For GaInAg2Se4 (I-4), the thickness of a film with (100) faces is sought at which the ionisation energy equals 5.39 eV within 0.01 eV. All runs use PBE+D3 in GPAW 26.7.0. The crystal structures had been relaxed with r2SCAN before these calculations. Of all possible settings, only 6, 9, 12 and 15 Å are covered by calculations.

At 9 Å, the starting point, the result is 5.47 eV.

Too high, and with only one point the trend is unknown. A run at 15 Å gives 5.52 eV.

The direction was wrong. At 6 Å, on the other side, the result is 5.39 eV.

Here the result is close enough to 5.39 eV to fall within the tolerance, which ends the search.